The question addressed here is at which strain along [1-100] under uniaxial stress the volume per atom of WS2 (P6_3/mmc) equals 17.79 Å³ to within 0.03 Å³. Calculations with PET-OMat-S+D3(BJ) in UPET are used to answer it. The available runs are restricted to the settings 0, +1.5, +3 and +4.5 %.

A first calculation at 0 % gives 17.63 Å³. It is known that stretching a crystal usually gives it more volume. With the present value too low, the appropriate next setting is +1.5 %, and it gives 17.80 Å³. The result agrees with the target of 17.79 Å³ within the tolerance, so no further run is needed.